**A survey of point defects in crystals that contain titanium for a chosen change in volume per atom**

We seek, among 10 point defects in crystals that contain titanium, a crystal whose change in volume per atom equals -0.81 % to within 0.10 %, calculating the change in volume per atom of each candidate in turn with the unnamed plane-wave code using HSEsol.

Earlier calculations provide the distance to the site's neighbours for every candidate, as summarised below.

| candidate | crystal structure | defect | mean distance to neighbours (Å) |
|---|---|---|---|
| TiS | NiAs type | Zr-doped, cell of 36 atoms | 2.5082 |
| TiPt3 | P6_3/mmc | Au-doped, cell of 32 atoms | 2.7658 |
| Ti | hcp | 2.08% Sr | 2.9994 |
| TiIr3 | Cu3Au type | Nb-doped, cell of 32 atoms | 2.7083 |
| Ti2N | I4_1/amd | 5% V | 1.9885 |
| Ti5Sn3 | P6_3/mcm | Ge-doped, cell of 32 atoms | 2.7934 |
| Ti2Rh | I4/mmm | Ta-doped, cell of 27 atoms | 2.8725 |
| TiAl3 | Cu3Au type | Zn-doped, cell of 32 atoms | 2.7720 |
| TiC | rock salt | Nb-doped, cell of 54 atoms | 2.1643 |
| Ti2AlC | P6_3/mmc | 25% Sn | 2.9833 |

Earlier results for point defects in crystals that contain titanium point to a common trend: where the distance to the site's neighbours is larger, the change in volume per atom is mostly larger as well. This relation guided the choice of candidates. Beginning with Ta-doped Ti2Rh, one obtains a change in volume per atom of 0.59 %. The value lies above the target, which points to a candidate whose distance to the site's neighbours is smaller. For Nb-doped TiC, with 2.1643 Å, the result is 0.46 %. As the result exceeds the target, the search turns to a crystal with a smaller distance to the site's neighbours, namely Ti2N with 5% V (1.9885 Å), and obtains -0.84 %. This value matches the target of -0.81 % within the tolerance, so this crystal is the one sought.